The surface energy of GaAlSb2 (I-42d) depends on the thickness of a film with (110) faces. We look for the setting that gives 0.732 J/m², within 0.005 J/m². Each run uses PET-OMAD-S+D3(BJ) in UPET. Only a fixed set of settings is available: 4.3, 8.7, 13 and 17.4 Å.

At 13 Å the calculation gives 0.822 J/m². The value is too high. One run does not show which way to go, so we try 8.7 Å. It gives 0.813 J/m². We are closer but not there. So we continue to 4.3 Å and get 0.732 J/m². That is close enough to 0.732 J/m², and we stop here after three runs.